My target is a volume per atom of 14.039 Å³ for W3MoSi8 (Cmmm), with a tolerance of 0.060 Å³. I vary the biaxial strain in the (010) plane and calculate each setting with PET-MAD-S 1.6 in UPET. My runs are restricted to 0, +1.2, +2.4 and +3.6 %.

I started at +1.2 %, which gives 13.585 Å³. The value so far was too low. Since stretching a crystal usually gives it more volume, I moved to +3.6 %, on the side this points to, and obtained 14.148 Å³. With the target bracketed by +1.2 % and +3.6 %, I chose +2.4 % between them. The result is 13.864 Å³. No setting meets the tolerance. The target of 14.039 Å³ lies between the results for +2.4 % and +3.6 %, which are neighbours among the available settings, but neither result is close enough. The closer of the two is +3.6 %, at 14.148 Å³. A straight line between the two results reaches the target at about +3.1 %.